# Which of the crystals that contain phosphorus has the wanted minimum direct gap

The question is which of 15 crystals that contain phosphorus has a minimum direct gap of 2.7 eV, within 0.1 eV. I calculated the minimum direct gap with LDA in SIESTA, one candidate at a time. The atomic positions and cells were relaxed with PBE first, and the calculations here were run on those structures.

The mean atomic mass is already known for every candidate:

| candidate | structure | mean atomic mass (u) |
|---|---|---|
| Li3PS4 | I-42m | 23 |
| AlGa7As5P3 | Cm | 61 |
| ScGa2BP4 | Pm | 40 |
| AlGa5P6 | Pm | 47 |
| Al2Ga3As4P | R3m | 59 |
| Li5ZrP3 | C2/c | 24 |
| Al2GaP2N | Imm2 | 33 |
| Al2In3P5 | R3m | 55 |
| Mg3PN | Pnma | 24 |
| Sc2P3H3O9 | P6_3/m | 19 |
| LiPC2O6 | R32 | 16 |
| Li5TiP3 | C2/c | 19 |
| AlIn3As2P2 | Pmm2 | 73 |
| GaIn2P3 | I-4m2 | 65 |
| Al6SbAs4P | Cm | 51 |

Earlier results for crystals that contain phosphorus show that a higher mean atomic mass mostly goes with a smaller minimum direct gap, so that's a useful guide for picking the next candidate. The first candidate is AlGa5P6, and its minimum direct gap comes out at 1.6 eV. That's too low, so next is a crystal with a lower mean atomic mass: Li5ZrP3, at 24 u. It gives 0.8 eV. Li5ZrP3 went in the opposite direction to what the mean atomic mass suggested, so the mean atomic mass is only a rough guide. Since the result is below the target, I picked a crystal with a lower mean atomic mass, LiPC2O6 with 16 u, and got 2.7 eV. This crystal fits 2.7 eV, which means the search is over after three runs.